## Search over pressure for a target mean nearest-neighbour distance of ZnS (wurtzite)

The aim is a mean nearest-neighbour distance of 2.2424 Å for ZnS (wurtzite), within 0.0060 Å, and the pressure needed for it is determined by calculation (PBE+rVV10L+U, VASP). The choice of setting is confined to 0, 4, 8 and 16 GPa, as runs cannot be performed anywhere else.

A first run was made at 0 GPa, giving 2.3130 Å.
The value obtained so far is too high. Since pressure usually brings the atoms closer together, the next run is made with 4 GPa, which gives 2.2756 Å.
A straight line through the last two runs reaches the target at about 7.6 GPa. The nearest available setting, 8 GPa, was run next and gave 2.2449 Å.
The value is accepted, since it falls within the tolerance of the target. The search ends after three runs.